For ZrH2 (I4/mmm), which pressure gives a bulk modulus of 161 GPa? A result within 2 GPa counts. We find out with PET-OMAD-S in UPET 0.3.1. Keep the available settings in mind. They are 0, 5, 10 and 15 GPa, and nothing in between.

The first run, at 15 GPa, gives 184 GPa.

The first run sat at one end of the settings, and the value was too high. There is nowhere to go but the other way. So the next run uses 5 GPa, which gives 158 GPa.

The results at 5 GPa and 15 GPa fall on either side of the target. We try 10 GPa, which lies between them, and get 166 GPa.

Neither 5 GPa nor 10 GPa gives a result within the tolerance. These two settings sit next to each other, and 161 GPa lies between what they give. So there is no setting left to try. The nearest result comes from 5 GPa: 158 GPa. Joining the two results with a straight line gives about 6.9 GPa for the target.